Task: find which of 12 crystals of three elements has a density of 2.9 g/cm³, within 0.5 g/cm³. The density is calculated for one candidate at a time, with PET-OMat-S in UPET.

The search starts from the known mean atomic mass of each crystal, listed here.

| candidate | structure | mean atomic mass (u) |
|---|---|---|
| Nb3CN2 | I4/mmm | 53 |
| Al3P2N | I-4m2 | 26 |
| Zr3Hf2In | P-6m2 | 124 |
| W7MoN8 | Imm2 | 93 |
| YTlSe2 | R-3m | 113 |
| La2Ga8Co | P4/mmm | 81 |
| Mg8SeS7 | P3m1 | 31 |
| GaAlSb2 | R3m | 85 |
| Y2H2C | I-4m2 | 38 |
| Mn3Pt2Re3 | P-6m2 | 139 |
| BaGa2B2 | I4/mmm | 60 |
| Ti3NbSi8 | Cm | 38 |

Earlier results on crystals of three elements are used here. In that group, the density is mostly higher where the mean atomic mass is higher. Start: Mn3Pt2Re3, with a density of 17.0 g/cm³. The result is above target. We move to a lower mean atomic mass and pick Al3P2N (26 u). Result: 2.6 g/cm³. That matches the target of 2.9 g/cm³. This is the crystal sought.